# Finding a wanted band gap among crystals of space group Ima2

Among 11 crystals of space group Ima2, I look for one with a band gap of 2.16 eV, allowing 0.09 eV either way. Each candidate is calculated separately with PBE in the unnamed code. From earlier calculations I already know the formation energy of each candidate:

| candidate | formation energy (eV/atom) |
|---|---|
| Ca2Ga2O5 | -2.36 |
| K2NaAlAsP | -0.57 |
| Cs2BaSi4 | -0.12 |
| SiGe5Sn2 | 0.08 |
| AlIn3P2N2 | -0.12 |
| Ga2SbP | -0.22 |
| Ca2Sc2O5 | -3.21 |
| MoSiC2 | 0.31 |
| BaLi2Si4 | -0.22 |
| FeSiGe | -0.14 |
| GaAlP2 | -0.53 |

Earlier results on crystals of space group Ima2 link a higher formation energy to a smaller band gap in most cases, and I rely on that when picking candidates.

The first candidate is SiGe5Sn2. Its band gap comes out as 0.00 eV.

Since the value is too low, I choose a crystal with a lower formation energy, namely Ca2Ga2O5 at -2.36 eV/atom. Its result is 2.18 eV.

So this is the crystal the search was after, and I stop here.